The search covers 15 films that contain indium, looking for an ionisation energy of 4.45 eV give or take 0.10 eV. Each candidate is calculated in turn, with PBE in SIESTA. The structures had been relaxed beforehand with PBEsol.

The band gap of every candidate is already known from earlier calculations. The values are these.

| candidate | crystal structure | film | band gap (eV) |
|---|---|---|---|
| In3AsPN(11-20) | P3m1 | 4.0 Å | 1.70 |
| GaIn4Sb2P3(11-20) | R3m | 6.4 Å | 0.42 |
| InCuSe2(110) | I-42d | 4.1 Å | 1.45 |
| Ga3InAs4(010) | Cm | 10.2 Å | 1.21 |
| GaInBi2(11-20) | P3m1 | 4.6 Å | 1.16 |
| GaInS3(11-20) | R3c | 12.7 Å | 1.49 |
| GaIn2P3(100) | I-4m2 | 4.0 Å | 1.62 |
| Ga2InN3(110) | – | 10 Å, In at the surface | 0.29 |
| Sc3AlInN5(110) | I4mm | 6.7 Å | 0.99 |
| GaInSbAs(11-20) | P3m1 | 6.5 Å | 0.73 |
| AlGaIn2As4(010) | Cm | 10.4 Å | 0.89 |
| InBP2(11-20) | R3m | 3.6 Å | 1.21 |
| ScInN2(11-20) | R-3m | 8.1 Å | 0.00 |
| ScGa2InO6(100) | – | 13 Å, Sc at the surface | 2.38 |
| GaInN2(11-20) | R3m | 10.1 Å | 0.75 |

Earlier results suggest a rule for films that contain indium. Those with a larger band gap mostly show a higher ionisation energy, and the next candidate is picked accordingly.

Ga3InAs4(010) is calculated first and gives 4.97 eV.

Above the target, so the search moves to a smaller band gap. GaInSbAs(11-20), with 0.73 eV, gives 4.90 eV.

That is too high, so next comes a crystal with a smaller band gap: GaIn4Sb2P3(11-20), at 0.42 eV. It gives 4.82 eV.

Too high. The next candidate should have a smaller band gap, so ScInN2(11-20) (0.00 eV) is tried. It gives 3.72 eV.

Joining the last two points with a straight line gives a band gap near 0.28 eV. Ga2InN3(110), with 0.29 eV, is nearest among the rest and gives 4.54 eV.

This crystal is the one sought. The search is complete after five runs.